# Selection of a crystal with a given ionisation energy from films that contain oxygen

For 11 films that contain oxygen, the ionisation energy is computed one by one with PBEsol using VASP 6.6.1, until a value of 5.931 eV within 0.100 eV is found.

The mean nearest-neighbour distance of each candidate is known from earlier calculations and is listed in the following table.

| candidate | crystal structure | film | mean nearest-neighbour distance (Å) |
|---|---|---|---|
| GeO2(100) | P4_12_12 | 5.0 Å | 1.76 |
| CaLi2GeO4(100) | I-42m | 12.8 Å | 1.88 |
| HfSnO4(001) | P2_1/c | 8.0 Å | 2.00 |
| TiGe2O6(001) | C2 | 11.6 Å | 1.74 |
| Cd2As2O7(110) | C2/m | 5.5 Å | 1.80 |
| MgZnCdO3(11-20) | P3m1 | 8.3 Å | 1.96 |
| CaTiO3(100) | Pnma | 10.9 Å | 1.95 |
| SnO2(100) | – | 11 Å, O at the surface | 2.04 |
| LuInO3(0001) | R-3 | 9.8 Å | 2.11 |
| CdO(11-20) | wurtzite | 7.3 Å | 2.14 |
| Zr3Sn2O10(110) | – | 7 Å, Sn at the surface | 2.00 |

For films that contain oxygen, a lower ionisation energy has mostly been found together with a larger mean nearest-neighbour distance in earlier results, and candidates are chosen on this basis. A first calculation is made for CaLi2GeO4(100), giving 7.053 eV. As the value lies above the target, HfSnO4(001) is selected, having a larger mean nearest-neighbour distance of 2.00 Å. It gives 6.597 eV. Too high a value calls for a larger mean nearest-neighbour distance, and SnO2(100), with 2.04 Å, is calculated next, yielding 7.282 eV. For SnO2(100), the rule of thumb fails, as the result departs from the target. Other factors besides the mean nearest-neighbour distance must play a part, and the search proceeds. Since the result is too high, a larger mean nearest-neighbour distance is required. The candidate CdO(11-20) (2.14 Å) gives 5.997 eV. The search is ended here, since this crystal is the one sought. It was found after four runs.